The target for AlBN2 (P-4m2) is a density of 3.28 g/cm³, within 0.01 g/cm³. The setting to find is the biaxial strain in the (110) plane, and optB88-vdW calculations in VASP 6.6.1 are used for it. Calculations can be done at -2, -1, 0, +1 and +2 % and at no other setting.

At -2 %, the result is 3.42 g/cm³. So far the result is too high. We know that stretching a crystal usually lowers its density. That points to -1 %, which gives 3.38 g/cm³. That was the right way, though not far enough. A run further on, at 0 %, gives 3.34 g/cm³. Closer, but not there yet. We continue to +1 % and get 3.30 g/cm³. That step went the right way but not far enough, so the next run is further on, at +2 %. It gives 3.27 g/cm³. That is within the tolerance, so the search stops here. An interpolation between the runs suggests that 3.28 g/cm³ is hit exactly at about +1.67 %.